The runs below search 12 crystals of space group P2/m that contain oxygen for one whose volume per atom is 8.3 Å³, allowing 0.2 Å³ either way. Each run covers one candidate and uses SevenNet-l3i5+D3(BJ) in SevenNet. Each candidate's mean atomic mass was available from the start and is listed below.

| candidate | mean atomic mass (u) |
|---|---|
| Si2GeSnO8 | 31.3 |
| AgSbH4O4 | 29.8 |
| GeSn3O8 | 46.4 |
| AlInCu2O4 | 41.6 |
| AlGaCu2O4 | 36.0 |
| Cd4SiSnO8 | 51.7 |
| Nb2O5 | 38.0 |
| Si3GeO8 | 23.7 |
| YAgH4O4 | 26.5 |
| ScAlCu2O4 | 32.9 |
| TaSbO5 | 54.7 |
| SiGeSn2O8 | 38.8 |

For crystals of space group P2/m that contain oxygen, the mean atomic mass and the volume per atom have mostly risen together in earlier results. Those with a higher mean atomic mass tend to have a larger volume per atom, and this guides the choice.

The search begins with GeSn3O8, which gives 11.7 Å³. To bring the result down, the search picks a crystal with a lower mean atomic mass: YAgH4O4 (26.5 u). It gives 10.6 Å³. The last result is too high, so a crystal with a lower mean atomic mass is next: Si3GeO8, whose mean atomic mass is 23.7 u. It gives 8.3 Å³. This crystal meets the target of 8.3 Å³, which ends the search.